# Picking a crystal from crystals that contain silicon to match a set Fermi velocity

The task is to pick from 8 crystals that contain silicon one whose Fermi velocity is 3.6 ×10⁵ m/s, to within 0.3 ×10⁵ m/s. I run PBE calculations in CP2K for one candidate after another. I took the crystal structures from earlier relaxations with rev-vdW-DF2.

Known in advance is the mean atomic mass of each candidate, as follows.

```
candidate       mean atomic mass (u)
TiSiSnC (R3m)                  51.67
ZnSiN2 (P-6m2)                 30.37
InAgSi (I4mm)                  83.59
InNiSi (I4mm)                  67.20
TaSiC2 (Pmm2)                  58.26
InAuSi (I4mm)                 113.29
InCuSi (I4mm)                  68.82
SiSnPbC (R3m)                  91.50
```

Among crystals that contain silicon, a higher mean atomic mass has mostly gone with a higher Fermi velocity in earlier results, and this guides my choice.

For TiSiSnC, my first candidate, I obtain 2.5 ×10⁵ m/s.

To bring the value up I need a higher mean atomic mass, so I calculate TaSiC2 (58.26 u) and find 3.7 ×10⁵ m/s.

The result is within the tolerance, so this is the crystal I wanted.